For SiGe3O8 (P2), the question is which strain along [100] under uniaxial stress brings the mean nearest-neighbour distance to 1.8407 Å, within 0.0005 Å. This is answered by calculations with PBE in VASP. Runs are limited to 0, +1.5, +3 and +4.5 %, and no intermediate settings are available.

We begin at +3 %, which gives 1.8476 Å. So far the value is too high. It is known that stretching a crystal usually moves its atoms apart. The search therefore moves to 0 %, which gives 1.8410 Å. The deviation from the target is now within the tolerance. In all, two runs were made.